Our task is to find a crystal. It should have a mean nearest-neighbour distance of 2.6562 Å, within 0.0300 Å. The candidates are 10 crystals that contain cobalt, and we calculate them one by one with PET-OMAD-S in UPET.

Before starting, look at the mean atomic mass. The table gives it for all candidates.

| candidate | structure | mean atomic mass (u) |
|---|---|---|
| CoIrSi4 | P4/mmm | 60.6 |
| LiCoO2 | R-3m | 24.5 |
| MgCo2O4 | Pmmn | 29.5 |
| ZrCoBi | half-Heusler | 119.7 |
| LiCo2Ge | Heusler | 49.4 |
| CoNi3Si8 | Pmmm | 38.3 |
| Al10Co2Cu2Ir | P4mm | 47.1 |
| CoNiSi4 | C2/m | 38.3 |
| CoBi | NiAs type | 134.0 |
| YCo2B2 | I4/mmm | 45.7 |

We can use earlier results for crystals that contain cobalt. In these, a higher mean atomic mass usually comes with a larger mean nearest-neighbour distance. So the mean atomic mass helps us choose. First we calculate CoNiSi4. The result is 2.2940 Å. The target is higher than this. We move to a crystal with a higher mean atomic mass. That is ZrCoBi, at 119.7 u. The result is 2.6577 Å. ZrCoBi meets the target. Its value is 2.6577 Å. The search took two runs.